Volume per atom of Cr3Si (Pm-3n) as a function of biaxial strain in the (001) plane

We search for the biaxial strain in the (001) plane that brings the volume per atom of Cr3Si (Pm-3n) to 11.219 Å³ ± 0.020 Å³, using SCAN in VASP. Runs are restricted to 0, +1, +2 and +3 %, with no intermediate settings possible.

At 0 %, the first calculation yields 11.069 Å³. The current value is too low. It is known that stretching a crystal usually gives it more volume. Accordingly, +2 % comes next and yields 11.385 Å³. A straight line through the last two results puts the target near +0.9 %. We run the nearest available setting, +1 %, and get 11.226 Å³. This is within the tolerance, so the search ends after three runs.